# Locating the strain along [100] under uniaxial stress that gives Si5Sn2C (Cmm2) a chosen mean nearest-neighbour distance

Target: a mean nearest-neighbour distance of 2.1847 Å for Si5Sn2C (Cmm2), within 0.0007 Å. The setting varied is strain along [100] under uniaxial stress, and each run uses PBEsol in ABINIT 10.8.3. Only the following settings can be calculated: -3, -2, -1 and 0 %.

At 0 %, the first result is 2.1989 Å. Because stretching a crystal usually moves its atoms apart, a value that is too high points towards -1 %. That setting yields 2.1938 Å. From the last two runs, a linear estimate places the target at roughly -2.8 %. The run at -3 %, the nearest setting, yields 2.1850 Å. That meets the target of 2.1847 Å within the tolerance, and the search stops after three runs.